### Looking for a crystal with a chosen product of resistivity and mean free path among crystals that contain gold

Among 14 crystals that contain gold, I searched for the one whose product of resistivity and mean free path is 8.826 ×10⁻¹⁶ Ω m², with a tolerance of 0.200 ×10⁻¹⁶ Ω m². I calculated the product of resistivity and mean free path for each candidate in turn using PBEsol in the unnamed plane-wave code. For each candidate, the volume per atom is known from earlier calculations, as shown in the following table.

| candidate | volume per atom (Å³) |
|---|---|
| InAgAu2 (I-4m2) | 17.8 |
| Au2Pt (Immm) | 16.3 |
| InCuAuSb (P3m1) | 20.3 |
| AuPd2SnSb (P3m1) | 19.4 |
| YAu (CsCl type) | 22.4 |
| InCuAuPd (P3m1) | 18.5 |
| Au3Pt (I4/mmm) | 16.5 |
| AgAu3 (P-3m1) | 16.9 |
| CuAuPd2Sn2 (P-3m1) | 16.8 |
| AuPdSn2 (P-3m1) | 20.9 |
| AlCuAu (half-Heusler) | 16.3 |
| Au5Pd (R32) | 16.6 |
| ScAu2 (I4/mmm) | 17.8 |
| InCu2Au (P-3m1) | 15.8 |

I chose the next candidate based on earlier results for crystals that contain gold, where a larger volume per atom usually comes with a larger product of resistivity and mean free path.

I began the search with Au2Pt and obtained 9.550 ×10⁻¹⁶ Ω m². The value was too high. I therefore picked InCu2Au, with a smaller volume per atom of 15.8 Å³, and got 8.821 ×10⁻¹⁶ Ω m². That meets the target of 8.826 ×10⁻¹⁶ Ω m² within the tolerance, so this is the crystal I wanted, found after two runs.